At which share of Cr replaced by Al does the mean nearest-neighbour distance of Cr2CdS4 (spinel) reach 2.4583 Å, within 0.0010 Å? Calculations with PET-OMat-S in UPET answer this. The available settings are limited to 0, 25, 50, 75 and 100 %.

Starting at 0 % gives a value of 2.4383 Å. The starting setting lay at the limit of the range, and its value was below the target. All remaining candidates lay on one side of it. 50 % was tried next and gave 2.4441 Å. The last step went the right way but not far enough, so the next run is at 75 %. It gives 2.4486 Å. Continuing in the same direction, the next run at 100 % gives 2.4578 Å. This meets the target of 2.4583 Å within the tolerance, and the search stops after four runs.